Target: an ionisation energy of 4.15 eV ± 0.10 eV, sought among 8 films that contain strontium. Each candidate is a separate LDA calculation in VASP 6.6.1. Geometry relaxation was done separately with r2SCAN, and the resulting structures were used as they stood.

The candidates and their band gaps, as obtained in earlier calculations, are as follows:

```
candidate	crystal structure	film	band gap (eV)
SrS(001)	rock salt	9.0 Å	2.38
Sr2ZrTiO6(100)	I4/m	11.2 Å	2.92
SrBi2O6(11-20)	P-31m	11.2 Å	0.77
SrCaTi2O6(100)	I-42m	10.8 Å	2.49
Sr2TiSnO6(100)	I4/m	11.2 Å	2.67
SrCuAs(11-20)	P6_3/mmc	4.2 Å	0.82
SrF2(110)	fluorite	16.3 Å	5.63
SrZn2N2(11-20)	P-3m1	7.1 Å	0.34
```

Earlier work on films that contain strontium suggests that their band gaps and ionisation energies mostly rise together, a larger band gap going with a higher ionisation energy. That guided the selection here.

SrCuAs(11-20) is calculated first and gives 3.76 eV.

Too low. Moving to a larger band gap, the search takes SrCaTi2O6(100), at 2.49 eV, which returns 6.58 eV.

Too high. Moving to a smaller band gap, the search takes SrS(001), at 2.38 eV, which returns 4.75 eV.

The search ended without a match. On the results gathered and the rule that guided the search, the wanted crystal should have a band gap between 0.82 eV and 2.38 eV, but none of the untried candidates falls in that range. The closest result was that of SrCuAs(11-20), at 3.76 eV.